Among 13 films with (010) faces, we search for an ionisation energy of 5.5 eV, with a tolerance of 0.1 eV. The ionisation energy is calculated for one candidate after another, with PBE+D3(BJ) in VASP. The structures used here come from an earlier relaxation with PBEsol. The following table gives the band gap of every candidate, taken from earlier calculations.

```json
[
  {"candidate": "Al2GaP3(010)", "crystal structure": "Imm2", "film": "5.8 Å", "band gap (eV)": 0.527},
  {"candidate": "LiC(010)", "crystal structure": "Immm", "film": "21.7 Å", "band gap (eV)": 2.622},
  {"candidate": "SiGeAs2O(010)", "crystal structure": "Cc", "film": "12.7 Å", "band gap (eV)": 0.870},
  {"candidate": "SiGeO4(010)", "crystal structure": "Cmmm", "film": "6.1 Å", "band gap (eV)": 2.418},
  {"candidate": "Cd2SnO4(010)", "crystal structure": "Pbam", "film": "14.9 Å", "band gap (eV)": 0.591},
  {"candidate": "Si2GeN4(010)", "crystal structure": "P2_1/m", "film": "5.9 Å", "band gap (eV)": 1.695},
  {"candidate": "BaCl2(010)", "crystal structure": "Pnma", "film": "9.3 Å", "band gap (eV)": 5.079},
  {"candidate": "Mg4CdO5(010)", "crystal structure": "Immm", "film": "8.7 Å", "band gap (eV)": 2.208},
  {"candidate": "BaGa2As2(010)", "crystal structure": "P2_1/c", "film": "19.7 Å", "band gap (eV)": 0.901},
  {"candidate": "AgBiO2(010)", "crystal structure": "C2/m", "film": "8.8 Å", "band gap (eV)": 1.238},
  {"candidate": "AlGaInAs3(010)", "crystal structure": "Imm2", "film": "8.2 Å", "band gap (eV)": 0.999},
  {"candidate": "Ba2CuO3(010)", "crystal structure": "Immm", "film": "8.2 Å", "band gap (eV)": 0.651},
  {"candidate": "SnSiO4(010)", "crystal structure": "Cmmm", "film": "12.9 Å", "band gap (eV)": 1.543}
]
```

I used a trend from earlier results for films with (010) faces. In these, a larger band gap mostly comes with a higher ionisation energy. The first candidate is SnSiO4(010). Its ionisation energy comes out as 7.2 eV. That value is too high. We move to a smaller band gap and take Al2GaP3(010), whose band gap is 0.527 eV. The result is 5.5 eV. This is within the tolerance. So this crystal is the one, found after two runs.